### Choosing the strain along [11-20] under uniaxial stress that gives Ga2PN (P3m1) a target transverse strain

Problem: at which strain along [11-20] under uniaxial stress does the transverse strain of Ga2PN (P3m1) reach 0.171 %, within 0.030 %? We answer this with PET-OMat-S calculations in UPET. Calculations are available only at the following settings: -1.5, -0.75, +0.75 and +1.5 %.

Starting at -1.5 %, the calculation yields 0.328 %. So far the result is too high. We know that a crystal that is stretched in one direction usually shrinks across it. Following that, the next run uses +0.75 % and yields -0.166 %. A straight line through the last two runs reaches the target at about -0.78 %. The nearest available setting is -0.75 %, which gives 0.157 %. Here the result meets the target within the tolerance, and the search is complete after three runs.